Target band gap of WO3 (Cmcm): scan over strain along [001] under uniaxial stress

The question was at which strain along [001] under uniaxial stress the band gap of WO3 (Cmcm) would come to 1.026 eV, with a tolerance of 0.020 eV. Calculations with PBE in VASP were used to answer it. Only the settings 0, +1.2, +2.4 and +3.6 % were accessible to the calculations.

At 0 %, the first calculation gave 1.346 eV.

The first result, obtained at the end of the available range, was too high. Only one direction was left to search, and +1.2 % was tried next. It gave 1.171 eV.

A straight line through the last two runs reached the target at about +2.2 %. The nearest available setting was +2.4 %, which gave 1.021 eV.

That result was close enough to 1.026 eV, so the search stopped after three runs.